Finding the biaxial strain in the (001) plane that gives InSb (I-4m2) its desired volume per atom

The aim here is to find the biaxial strain in the (001) plane at which InSb (I-4m2) attains a volume per atom of 26.91 Å³, to within 0.07 Å³. The answer comes from calculations with PBEsol, run in VASP. Within this study, a crystal can be computed at -0.8, 0, +0.8 and +1.6 % only.

The first run, at 0 %, gives 26.77 Å³. It is well established that stretching a crystal usually gives it more volume. As the current result was too low, the setting +1.6 % was the sensible next choice, and it returned 27.48 Å³. With the target enclosed by the runs at 0 % and +1.6 %, the search continues at +0.8 % and obtains 27.12 Å³. This search finds no suitable setting. The results for the neighbouring settings 0 % and +0.8 % enclose 26.91 Å³, though neither comes within the tolerance. The nearer result belongs to 0 %, at 26.77 Å³, and a linear interpolation between the pair meets the target at about +0.32 %.